Among 15 crystals that contain germanium, I searched for one with an effective hole mass of 2.986 mₑ, to within 0.100 mₑ, calculating candidates one by one with PBE in CP2K 2026.2. I list the minimum direct gap of each candidate here, as known from earlier calculations.

\begin{tabular}{lrr}
\hline
candidate & structure & minimum direct gap (eV) \\
\hline
GeSn3O8 & P2/m & 0.43 \\
GeSnO4 & P6\_3 & 2.27 \\
HfTiGe2O8 & Immm & 1.33 \\
ZnGeO2 & Pmn2\_1 & 1.98 \\
Ge6SnTe6Se & Cm & 0.45 \\
Ge2O3 & P2\_1/c & 1.92 \\
Ge4SN4O & Cm & 2.25 \\
PbGeO3 & R32 & 0.92 \\
Ti3GeO8 & C2/m & 1.32 \\
Si5Ge9 & R3m & 0.49 \\
GeO2 & Pccn & 2.91 \\
GeSn5O6 & Cm & 1.27 \\
Si4Ge5Sn & I-4m2 & 0.36 \\
ZnAl2GeN4 & Pm & 1.41 \\
Ge2C3 & R-3m & 0.34 \\
\hline
\end{tabular}

Earlier results for crystals that contain germanium show that those with a larger minimum direct gap mostly have a larger effective hole mass. I use this to guide the choice. I start with GeSn5O6, which gives 1.571 mₑ. The result is too low. Next is GeSnO4, whose minimum direct gap is larger at 2.27 eV, and it gives 3.027 mₑ. The result is close enough to 2.986 mₑ, which makes this the crystal I was after.